# Biaxial strain in the (0001) plane as a means of setting the band gap of NaInSe2 (R-3m)

Using GPAW and HSE06@PBE, a series of runs was performed on NaInSe2 (R-3m) to locate the biaxial strain in the (0001) plane at which its band gap equals 1.76 eV within 0.01 eV. All calculations start from structures relaxed with PBEsol. Only the following settings can be computed: -3.6, -2.4, -1.2 and 0 %.

Starting at 0 %, the calculation returns 1.80 eV.

The value from the first run, taken at an end of the range, was too high. Since the search cannot go further in that direction, it proceeds to -2.4 %, where the value is 1.70 eV.

From a linear estimate based on the last two runs, about -1.0 % is expected to give the target. The calculation is therefore run at -1.2 % and returns 1.76 eV.

As this lies within the tolerance around the target value, 1.76 eV, the search stops here after three runs.